PdPt3Si4 (P-1): strain along [100] under uniaxial stress required for a given density

For PdPt3Si4 (P-1), the density is to be brought to 10.963 g/cm³, within 0.005 g/cm³, by choice of strain along [100] under uniaxial stress. Each run is a calculation with SevenNet-0 in SevenNet. Only the following settings are available for calculation: -4.5, -3, -1.5 and 0 %.

The first run, at 0 %, gives 10.893 g/cm³. The current result is too low. It is known that stretching a crystal usually lowers its density. The search therefore moves to -1.5 %, which yields 10.931 g/cm³. Fitting a straight line to the last two runs gives roughly -2.8 %. The closest setting is -3 %, where the value is 10.964 g/cm³. This meets the target 10.963 g/cm³ within the tolerance. The search ends, having taken three runs.

The following table gives all runs in chronological order.

| strain (%) | density (g/cm³) |
|---|---|
| 0 | 10.893 |
| -1.5 | 10.931 |
| -3 | 10.964 |